## Which of the crystals of space group I422 has the wanted density of states near the Fermi level

Among 9 crystals of space group I422, we want one with a density of states near the Fermi level of 0.49 states/eV per atom, give or take 0.03 states/eV per atom. The calculations use PBEsol in SIESTA 5.4.2 and treat one candidate per run. The following table gives the mean nearest-neighbour distance for each candidate, as obtained in earlier calculations.

```
candidate	mean nearest-neighbour distance (Å)
Zr4CoAg	2.75
CoAuPb4	2.94
Zr4CoCu	2.68
NiAuPb4	2.93
HgRhPb4	3.00
Zr4CoHg	2.77
MnCoSn4	2.73
AgAuPb4	3.02
MnFeSn4	2.74
```

Earlier results for crystals of space group I422 show that those with a larger mean nearest-neighbour distance mostly have a lower density of states near the Fermi level. This guides which candidate to try next.

The search begins with CoAuPb4, whose density of states near the Fermi level is 0.81 states/eV per atom. Since the value is too high, we pick AgAuPb4, whose mean nearest-neighbour distance is larger at 3.02 Å. The calculation gives 0.36 states/eV per atom. The linear estimate from the last two results is a mean nearest-neighbour distance of about 3.00 Å. We take HgRhPb4, the nearest candidate left with 3.00 Å, and obtain 0.57 states/eV per atom. For a target of 0.49 states/eV per atom, the results so far and the search rule place the required mean nearest-neighbour distance between 3.00 Å and 3.02 Å. None of the candidates not yet tried has a mean nearest-neighbour distance in that window, so the search ends without a match after three runs. The best result was 0.57 states/eV per atom, found for HgRhPb4.